Among 12 crystals that contain nitrogen, we want one with a formation energy of −0.1868 eV/atom, give or take 0.0400 eV/atom. The calculations use rev-vdW-DF2 in Quantum ESPRESSO 7.5 and treat one candidate per run.

The table below lists the mean nearest-neighbour distance of every candidate, as known from earlier calculations.

```
candidate  structure  mean nearest-neighbour distance (Å)
InB2N3          R-3c                                 1.57
B6AsN5           R32                                 1.52
AlBN2          P-3m1                                 1.66
B4PN3          P-6m2                                 1.58
Ga4PN3         P-6m2                                 1.98
AlB2N3          R-3c                                 1.52
InBN2          P-62m                                 1.64
BN           WC type                                 1.81
Ga3B3AsN5       P3m1                                 1.73
Al4PN3         P-6m2                                 1.96
CdSiNCl         P3m1                                 2.10
AlB3AsN3        Imm2                                 1.57
```

Earlier results for crystals that contain nitrogen show that those with a larger mean nearest-neighbour distance mostly have a higher formation energy. This guides which candidate to try next. First up is B6AsN5, with a result of −0.7127 eV/atom. The result is below the target. We move to a crystal with a larger mean nearest-neighbour distance, Ga3B3AsN5 at 1.73 Å, and obtain −0.4542 eV/atom. From a straight line through the last two points, the target should lie near a mean nearest-neighbour distance of 1.95 Å. Among the remaining candidates, Al4PN3 (1.96 Å) is closest, and it yields −0.2147 eV/atom. Its result is within the tolerance, so the search stops here with this crystal as the answer.